We look for the strain along [001] under uniaxial stress at which GaAlP2 (P-4m2) has a maximum zone-centre phonon frequency without LO shift of 432.64 cm⁻¹, within 0.50 cm⁻¹, and run PBEsol calculations in VASP 6.6.1 to find it. Runs exist only at the following settings: -0.75, 0, +0.75 and +1.5 %.

At 0 %, the first calculation yields 433.75 cm⁻¹.

Since the value is too high and one run gives no direction, the next run goes to +1.5 %. It returns 428.22 cm⁻¹.

Since the results at 0 % and +1.5 % bracket the target, we run at +0.75 %, which lies in between, and obtain 431.02 cm⁻¹.

Between 0 % and +0.75 % the result passes the target of 432.64 cm⁻¹, but both values stay outside the tolerance and no further setting is available. The best result is 433.75 cm⁻¹, at 0 %. A straight line through the two results reaches the target at about +0.30 %.